### Screening crystals of three elements by minimum direct gap

Here the task is to find, among 11 crystals of three elements, a crystal with a minimum direct gap of 2.809 eV, within 0.090 eV. The minimum direct gap is calculated in SIESTA 5.4.2 with vdW-DF-C09, candidate by candidate. The crystal structures had been relaxed beforehand with r2SCAN+rVV10.

For all candidates, the mean atomic mass is known beforehand. It is listed below.

```
candidate  structure  mean atomic mass (u)
AlBN2           Pmm2                    16
SnSb2Te4        R-3m                   125
GaBN2           Aem2                    27
HfPtS4          P2/m                    84
InBN2           Aem2                    38
AlBN2          P-6m2                    16
Pb3SeO6         Cmcm                    80
ZrHfSe4         P2/m                    98
Pb3SO6          Cmcm                    75
WMoSe4          C2/m                    99
GaBN2          P-6m2                    27
```

Previous results for crystals of three elements show mean atomic mass and minimum direct gap mostly moving in opposite directions, those with a higher mean atomic mass having a smaller minimum direct gap. This guides the selection.

The calculation for the first candidate, HfPtS4, yields 0.916 eV.

Too low a result calls for a lower mean atomic mass. The choice falls on AlBN2 (Pmm2), whose mean atomic mass is 16 u, and it gives 2.864 eV.

With this result the search is complete after two runs, and this crystal is the one sought.